The aim was to identify, among 15 oxygen vacancies, a crystal whose defect formation energy is 5.1 eV to within 0.1 eV, with each candidate calculated in turn by LDA in the unnamed code.

Table entries below give the outward shift of the neighbours of each candidate as known from earlier calculations.

| candidate | crystal structure | defect | mean outward shift of neighbours (Å) |
|---|---|---|---|
| Sr2HfSnO6 | C2/m | O vacancy (4-fold site), cell of 29 atoms | -0.130 |
| LiTiPO5 | Pnma | O vacancy (site 1 of 4), cell of 31 atoms | -0.215 |
| Al3GaO6 | R3 | O vacancy (site 1 of 2), cell of 39 atoms | -0.069 |
| TiO2 | P4_2/mnm | O vacancy, cell of 23 atoms | 0.328 |
| LiNbO2 | P6_3/mmc | O vacancy, cell of 31 atoms | 0.034 |
| Y2Ru2O7 | Fd-3m | O vacancy (next to 4 Y), cell of 43 atoms | 0.063 |
| Be5CdO6 | Cm | O vacancy (site 5 of 6), cell of 35 atoms | 0.085 |
| GaCuGe2O6 | R3 | O vacancy (4-fold site), cell of 39 atoms | -0.204 |
| YAl3O6 | R3 | O vacancy (4-fold site), cell of 39 atoms | -0.051 |
| Ti2NbWO8 | Pm | O vacancy (site 4 of 8), cell of 23 atoms | 0.041 |
| BaTaNb2O6 | Amm2 | O vacancy (next to 2 Nb and 2 Ta), cell of 29 atoms | 0.021 |
| La2O3 | C2/m | O vacancy (4-fold site), −2.4% biaxial strain in the (10-10) plane, cell of 29 atoms | 0.064 |
| Ba3GeO5 | I4/mcm | O vacancy (next to 1 Ge), cell of 35 atoms | -0.257 |
| Ba2I2O | Ibam | O vacancy, cell of 29 atoms | 0.203 |
| Na3ClO | Pm-3m | O vacancy, cell of 39 atoms | 0.045 |

Since earlier results for oxygen vacancies show that a larger outward shift of the neighbours mostly goes with a higher defect formation energy, the candidates are chosen with this in mind. For the first candidate, the O vacancy in Ti2NbWO8, the calculation gives 6.0 eV. The value lies above the target, and the next candidate, the O vacancy in Sr2HfSnO6, has a smaller outward shift of the neighbours of -0.130 Å. It yields 5.1 eV. The search therefore ends with this crystal, which is the one that was sought.